# Search over biaxial strain in the (0001) plane for a target volume per atom in Al2NiAg (R3m)

The aim is to determine the biaxial strain in the (0001) plane for which Al2NiAg (R3m) attains a volume per atom of 14.80 Å³, within a tolerance of 0.06 Å³. The calculations are carried out in VASP with PBE. Calculations are available only at the following settings: -3, -1.5, 0, +1.5 and +3 %.

A first calculation at 0 % returns 15.07 Å³. So far the result is too high. It is known that stretching a crystal usually gives it more volume. The search therefore moves to -3 %, which yields 14.48 Å³.

From the last two runs, a linear estimate puts the target at about -1.4 %. Of the settings available, -1.5 % lies closest, and there the result is 14.77 Å³. With this result inside the tolerance, the search is complete after three runs.